We have 11 crystals of two elements. We want one with a longitudinal speed of sound of 2.92 km/s, give or take 0.20 km/s. Each candidate is calculated in turn, using PBE in VASP.

The table below lists the mean nearest-neighbour distance for each candidate. These values come from earlier calculations.

| candidate | structure | mean nearest-neighbour distance (Å) |
|---|---|---|
| AgPb3 | Cu3Au type | 3.4271 |
| InAs | zinc blende | 2.6803 |
| CuRh | Pmma | 2.6021 |
| MgSe | rock salt | 2.7519 |
| FeCo3 | Cu3Au type | 2.5044 |
| PtRu3 | Cu3Au type | 2.7174 |
| SnO2 | Pa-3 | 2.1133 |
| BaB6 | Pm-3m | 1.9560 |
| Pd3Ru | Cu3Au type | 2.7599 |
| MgCd3 | P-6m2 | 3.0707 |
| ZrAl3 | Cu3Au type | 2.9021 |

We can use a trend seen in crystals of two elements. Those with a larger mean nearest-neighbour distance mostly have a lower longitudinal speed of sound.

We start with BaB6. The result is 8.59 km/s. Too high, so the next pick has a larger mean nearest-neighbour distance. That is MgCd3, at 3.0707 Å, and it comes out at 2.84 km/s. This crystal meets the target, 2.92 km/s, and we stop after two runs.